**Tuning the Fermi velocity of ZrMoN2 (P-3m1) by pressure**

The question is which pressure gives ZrMoN2 (P-3m1) a Fermi velocity of 3.52 ×10⁵ m/s, allowing a deviation of 0.01 ×10⁵ m/s. I answer it with VASP, at the revTPSS level. Before these calculations I relaxed the crystal structures with a different method, PBEsol. The available settings are limited to 0, 2.5, 5 and 7.5 GPa. No other settings can be run.

The run at 2.5 GPa comes first and gives 3.55 ×10⁵ m/s.

This lies too high, but from one point I cannot tell which way the setting should move. A second run at 7.5 GPa gives 3.61 ×10⁵ m/s.

The linear estimate through the last two points is 0.0 GPa. Taking the nearest available setting, 0 GPa, I obtain 3.52 ×10⁵ m/s.

With this value inside the tolerance, the search is complete after three runs.